The task is to find, among 13 crystals of three elements, one with a bulk modulus of 29.49 GPa, to within 7.00 GPa. Each candidate needs its own PET-OMat-S calculation in UPET.

For each candidate we already know the volume per atom from previous calculations, as the table shows.

| candidate | structure | volume per atom (Å³) |
|---|---|---|
| Pt8Si3Ge | I4/mmm | 16.074 |
| AlGa6Sb7 | R3m | 30.051 |
| CuAuAs | P4/nmm | 17.239 |
| ZnBeS2 | P-4m2 | 17.195 |
| TiNbN2 | P3m1 | 12.829 |
| NaCuCl2 | P4/mmm | 19.328 |
| Cd6HgTe7 | R3m | 36.466 |
| Mn2AuSi | P4/mmm | 13.446 |
| HfW4C5 | R-3m | 10.885 |
| FeNiF4 | Cmmm | 12.157 |
| Zr7HfSi8 | C2 | 17.640 |
| Si5Sn2C | Cmm2 | 20.738 |
| Pt4Bi5P3 | R3 | 22.221 |

Past results for crystals of three elements guide the search. In these crystals a larger volume per atom mostly means a lower bulk modulus.

ZnBeS2 comes first, with a bulk modulus of 79.82 GPa.

Too high, so you choose Pt4Bi5P3, whose volume per atom is larger at 22.221 Å³. The calculation gives 103.31 GPa.

Contrary to the rule, Pt4Bi5P3 moves away from the target. So the volume per atom is only part of the picture, and the search goes on. Since the value exceeds the target, AlGa6Sb7 comes next, with a larger volume per atom of 30.051 Å³. It gives 46.21 GPa.

Since the value exceeds the target, Cd6HgTe7 comes next, with a larger volume per atom of 36.466 Å³. It gives 33.94 GPa.

The value is close enough to 29.49 GPa, so this crystal is the answer.